At which strain along [0001] under uniaxial stress does Al2AsP (R3m) have a mean nearest-neighbour distance of 2.3959 Å, within 0.0010 Å? Calculations with GFN1-xTB in tblite 0.8.0 provide the answer. We cannot choose the setting freely, because runs are possible only at -1.5, 0, +1.5 and +3 %.

At 0 %, the starting point, the result is 2.3857 Å.

Our current result is too low. We know from physics that stretching a crystal usually moves its atoms apart. This points to +3 % as the next setting, and the calculation gives 2.4046 Å.

From a straight line through the two latest points, the target should lie near +1.6 %. The closest setting available, +1.5 %, yields 2.3962 Å.

This agrees with the target within the tolerance, which concludes the search.

Each run mentioned above appears in the table that follows, in the sequence in which it was carried out.

| strain (%) | mean nearest-neighbour distance (Å) |
|---|---|
| 0 | 2.3857 |
| 3 | 2.4046 |
| 1.5 | 2.3962 |